# In (I4/mmm): determination of the pressure that yields a specified c-axis Drude plasma energy

This section determines the pressure required for In (I4/mmm) to reach a c-axis Drude plasma energy of 10.295 eV within 0.030 eV. All runs were performed in GPAW at the PBE level. Of all conceivable settings, runs are possible only at 0, 1, 2, 3 and 4 GPa.

At 3 GPa, the first calculation yielded 10.423 eV. As the result lies above the target and the trend is not yet known, a second point was calculated at 4 GPa, with the result 10.559 eV. A linear estimate from the last two results places the target near 2.1 GPa. The closest available setting is 2 GPa, which gave 10.298 eV. The required value of 10.295 eV is reproduced within the tolerance. No further settings were tried.